## Locating the shear strain between [1-100] and [11-20] at which SnGeSiC (R3m) attains a prescribed mean nearest-neighbour distance

The question here is at which shear strain between [1-100] and [11-20] the mean nearest-neighbour distance of SnGeSiC (R3m) reaches 2.105 Å, within 0.001 Å, and calculations with PBE in CP2K are used to answer it. The search is confined to the settings 0, +1.5, +3 and +4.5 %, since these are the only ones at which a run can be made.

At 0 %, the starting point, the result is 2.113 Å. The search began at an end of the available settings, where the result proved too high. With every remaining option on the opposite side, the natural next step was +3 %, and it produced 2.106 Å. The value is within the tolerance, so the search stops at this point.